### Worked exercise: finding the share of Bi replaced by Hg that gives GeBi2Te4 (R-3m) a chosen lattice parameter c

Problem: at which share of Bi replaced by Hg does the lattice parameter c of GeBi2Te4 (R-3m) reach 41.534 Å, within 0.090 Å? We answer this with calculations using r2SCAN+rVV10 in the unnamed plane-wave code. The calculations are limited to the settings 0, 7.14, 12.5 and 25 %.

At 0 %, the calculation gives 41.973 Å.

The first setting lies at the end of the range. Its value is too high. So the search continues on the one side that is left, with 12.5 %. This gives 41.791 Å.

We draw a straight line through the last two results. It meets the target near 30.2 %. We run at 25 %, the closest setting, and get 41.347 Å.

The settings 12.5 % and 25 % are neighbours. The target 41.534 Å lies between their results. Neither result is within the tolerance, however. The closer of the two is 25 %, with 41.347 Å. A straight line between the two results reaches the target at about 19.7 %.